## Finding the share of Al replaced by Ga that gives AlP (zinc blende) a chosen density

At which share of Al replaced by Ga does the density of AlP (zinc blende) reach 2.791 g/cm³, within 0.090 g/cm³? Calculations with r2SCAN in VASP answer this. A run can be set up at 0, 25, 50, 75 and 100 %, but not at any other setting.

At 100 %, the first value is 4.122 g/cm³. An end setting was tried first, and the value it gave lies above the target. The remaining candidates are therefore all on one side. 75 % is next and yields 3.674 g/cm³. A straight line through the last two points crosses the target at about 26 %. Of the available settings, 25 % is nearest. It gives 2.788 g/cm³. That meets the target within the tolerance, so the search finishes with three runs.